Calculations with CHGNet 0.3.0 in the chgnet package were used to determine the biaxial strain in the (001) plane at which the density of SnPb3Se4 (Cmmm) reaches 7.446 g/cm³, within 0.005 g/cm³. No settings other than -1.5, -0.75, 0, +0.75 and +1.5 % were considered in the calculations.

The value obtained in the first run, at 0 %, is 7.456 g/cm³.

The next run used +1.5 %, which gave 7.411 g/cm³. This setting was chosen on the side indicated by physics, since stretching a crystal usually lowers its density and the preceding value was too high.

The results at 0 % and +1.5 % bracket the target. A run at +0.75 %, in between, gives 7.433 g/cm³.

Between the neighbouring settings 0 % and +0.75 % the result passes through the target 7.446 g/cm³, but neither setting gives a value within the tolerance. A straight line through the two results meets the target at about +0.33 %. The closer setting is 0 %, with 7.456 g/cm³.